The aim of this search is to find the biaxial strain in the (10-10) plane at which the mean nearest-neighbour distance of WB2 (P6_3/mmc) reaches 1.9137 Å, within 0.0010 Å. Each setting is checked by a calculation with PET-OMat-S in UPET. No runs can be made between the listed settings, which are -2.4, -1.6, -0.8 and 0 %.

The initial run is made at 0 % and returns 1.9365 Å.

The value obtained so far is too high. Because stretching a crystal usually moves its atoms apart, the search moves to -1.6 %, which gives 1.9213 Å.

A straight line through the last two runs reaches the target at about -2.40 %. The nearest available setting is -2.4 %, which gives 1.9143 Å.

Since the result falls inside the tolerance, the search is complete after three runs.